**Finding the strain along [100] under uniaxial stress that gives Ba3ZrTi2O9 (Amm2) a target band gap**

I want the strain along [100] under uniaxial stress at which the band gap of Ba3ZrTi2O9 (Amm2) reaches 2.331 eV, within 0.010 eV. I calculate it with PBE in CP2K. The available settings are -3, -2, -1 and 0 %, and nothing in between.

The first run, at 0 %, gives 2.258 eV. I started at one end of the available settings and the value was too low. Every remaining setting lies on one side. With -2 % the value is 2.422 eV. From a straight line through the last two runs: about -0.9 %. Next run at -1 %, the closest I can use. Result: 2.336 eV. This is close enough to 2.331 eV. The search ends after three runs.

All runs described above are listed below in the order I made them.

| strain (%) | band gap (eV) |
|---|---|
| 0 | 2.258 |
| -2 | 2.422 |
| -1 | 2.336 |